Using PET-MAD-S 1.6 in UPET 0.3.1, we search for the biaxial strain in the (001) plane that gives Mg10InTl (C2) a volume per atom of 21.89 Å³, within 0.04 Å³. At settings other than -3.6, -2.4, -1.2 and 0 %, no runs could be done.

The first run, at 0 %, gives 22.69 Å³.

Up to this point the value was too high. It is known that stretching a crystal usually gives it more volume, so the search moved to −2.4 % and obtained 22.12 Å³.

From a straight line through the last two runs, the target should be reached near −3.4 %. The run at −3.6 %, the nearest available setting, gives 21.88 Å³.

The result lies close enough to 21.89 Å³ to count as a match, and the search stopped here.